**Searching crystals that contain gallium for a chosen mean nearest-neighbour distance**

This search goes through 12 crystals that contain gallium, calculating one mean nearest-neighbour distance at a time with PBE in VASP, until one comes within 0.040 Å of 1.711 Å.

The following table shows the known mean atomic mass of each candidate.

```
candidate         structure  mean atomic mass (u)
GaPb6Bi                R-3m                   190
GaIn5As4P2               Pm                    84
LaZn2GaAs            P4/nmm                    83
Al2GaBN4                I-4                    24
ScGa2BN4                 Pm                    31
Al3Ga2BN6              P31m                    26
Al3Ga2As5             I-4m2                    60
GaInN2                   Pm                    53
Ga3As2N                P3m1                    62
Y3Sc2GaN6              P4mm                    43
Y2Sc4Al3GaIn2N12         C2                    38
ScAlGa2N4              Cmm2                    33
```

In earlier results for crystals that contain gallium, the mean atomic mass and the mean nearest-neighbour distance mostly rise together, so a higher mean atomic mass points to a larger mean nearest-neighbour distance. This guides the choice. For ScAlGa2N4, the first candidate, the calculated mean nearest-neighbour distance is 2.067 Å. Too high. The next choice is Al2GaBN4, with a lower mean atomic mass of 24 u, and it yields 1.738 Å. Since this is close enough to 1.711 Å, we have found the crystal and stop here after two runs.